For NaLiTa2Ge2O10 (C2), I searched for the pressure that gives a density of 6.09 g/cm³, within 0.03 g/cm³. The runs used PBEsol in VASP. The runs are limited to 0, 2, 4 and 8 GPa.

The first run, at 0 GPa, gives 5.80 g/cm³.

Right now the value is too low. Since pressure raises the density, I moved to 2 GPa. The value there is 5.95 g/cm³.

Drawing a straight line through the last two points puts the target near 3.9 GPa. The nearest setting I can use is 4 GPa. It gives 6.09 g/cm³.

This one is within the tolerance. The search is finished.